## A crystal with a chosen lattice thermal conductivity at 300 K among crystals that contain phosphorus

The task is to find which of 9 crystals that contain phosphorus has a lattice thermal conductivity at 300 K of 31 W/(m K), within 6 W/(m K). The lattice thermal conductivity at 300 K is calculated for one candidate at a time, with PBEsol in the unnamed plane-wave code. Earlier calculations supply the Debye temperature. The table gives it for every candidate.

| candidate | structure | elastic Debye temperature (K) |
|---|---|---|
| Al3SbAsP | P3m1 | 367.9 |
| GaIn4As2P3 | Imm2 | 285.4 |
| ZnSnAsP | I2_12_12_1 | 308.4 |
| CdSnAsP | I2_12_12_1 | 250.3 |
| In2AsP | P3m1 | 258.3 |
| B7Sb2As2P3 | R3m | 680.7 |
| B5SbAs3P | R3m | 658.0 |
| Al5Sb3P2 | R3m | 340.7 |
| Ga6Sb5P | Pmm2 | 268.4 |

Among crystals that contain phosphorus, a higher Debye temperature mostly goes with a higher lattice thermal conductivity at 300 K. Earlier results show this. The choice of candidate follows from it. B7Sb2As2P3 is calculated first. Its lattice thermal conductivity at 300 K is 152 W/(m K). Too high. The next pick is Al3SbAsP, whose Debye temperature is lower, at 367.9 K. The result is 27 W/(m K). The match is found. The search ends here, after two runs.